### Finding the biaxial strain in the (001) plane at which ZnCd2Se3 (I-4m2) reaches a wanted volume per atom

This search targets a volume per atom of 28.068 Å³ (within 0.030 Å³) for ZnCd2Se3 (I-4m2), varying the biaxial strain in the (001) plane. All runs use PET-OMat-S in UPET. Runs can be performed at 0, +1, +2 and +3 %, but not at any intermediate setting.

We start at 0 %, which gives 27.692 Å³. The value we have is too low, and stretching a crystal usually gives it more volume. This places the next run at +1 %, which returns 27.886 Å³. Fitting a straight line to the last two runs gives about +1.9 %. Running at +2 %, the nearest setting, yields 28.067 Å³. This is within the tolerance, so the search ends here after three runs.